**Search among crystals of space group R-3m for a target refractive index**

Among 15 crystals of space group R-3m, we look for one with a refractive index of 2.159 within 0.050. The refractive index is calculated for one candidate at a time with r2SCAN in the unnamed code.

Earlier calculations provide the band gap for every candidate. The following table collects these values.

| candidate | band gap (eV) |
|---|---|
| LiBiS2 | 1.8 |
| YAuO2 | 3.0 |
| NaYSe2 | 2.3 |
| NaYO2 | 5.2 |
| LiAlO2 | 7.5 |
| YCuO2 | 2.9 |
| Ba3Nb2O8 | 5.3 |
| Na4HgP2 | 1.2 |
| NaYS2 | 2.7 |
| MgS2 | 1.4 |
| AlCuO2 | 2.2 |
| YGaN2 | 1.9 |
| BaTiF6 | 5.0 |
| Sr3V2O8 | 4.1 |
| Cs2Pb2O3 | 1.6 |

Earlier results for crystals of space group R-3m show that those with a larger band gap mostly have a lower refractive index. This guides the choice among the candidates.

Candidate 1 is BaTiF6. Its refractive index is 1.591.

The result is below the target. A smaller band gap is chosen next: AlCuO2, with 2.2 eV, which gives 2.292.

Drawing a straight line through the last two results gives a band gap near 2.7 eV. NaYS2, with a band gap of 2.7 eV, is the nearest candidate left and yields 2.177.

This value is within the tolerance. The search ends with this crystal, after three runs.